Finding the pressure that gives HfTi2NbN4 (P2/m) its desired volume per atom

At which pressure does the volume per atom of HfTi2NbN4 (P2/m) reach 9.75 Å³, within 0.02 Å³? Calculations with PBEsol in VASP 6.6.1 are used to answer this question. Within this study, a crystal can be computed at 0, 4, 8, 12 and 16 GPa only.

The first run, at 0 GPa, gives 10.13 Å³.

It is well established that pressure lowers the volume per atom. As the current result was too high, the setting 8 GPa was the sensible next choice, and it returned 9.88 Å³.

A straight line through the last two runs reaches the target at about 12.2 GPa. The nearest available setting is 12 GPa, which gives 9.76 Å³.

This meets the target within the tolerance, and three runs were needed in all.